It was to be determined which of 11 crystals that contain indium has a minimum direct gap of 2.344 eV within 0.060 eV. Candidates were calculated one after the other using VASP at the HSE06+D3(BJ) level. All structures had been relaxed previously, using r2SCAN+D3(BJ).

The mean atomic mass was available for every candidate in advance and is tabulated below.

```
candidate	mean atomic mass (u)
In2TeSe (R3m)	109
InTe (P-6m2)	121
GaInS2 (P6_3mc)	62
InSe (R3m)	97
InS (R3m)	73
Mg2In2Te2S3 (P-3m1)	70
InTe (R-3m)	121
Zn2In2S5 (R3m)	58
InTe (R3m)	121
GaInS3 (Cmc2_1)	56
In5BiTe9 (Cm)	129
```

For crystals that contain indium, it was found earlier that the minimum direct gap is mostly smaller where the mean atomic mass is higher. This trend is used in selecting candidates. The first candidate was InTe (R3m), for which a minimum direct gap of 0.979 eV was obtained. A result below the target was obtained, so Mg2In2Te2S3 was selected, having a lower mean atomic mass of 70 u. The calculation gave 2.318 eV. The target of 2.344 eV is thus met within the tolerance, and the search is concluded after two runs.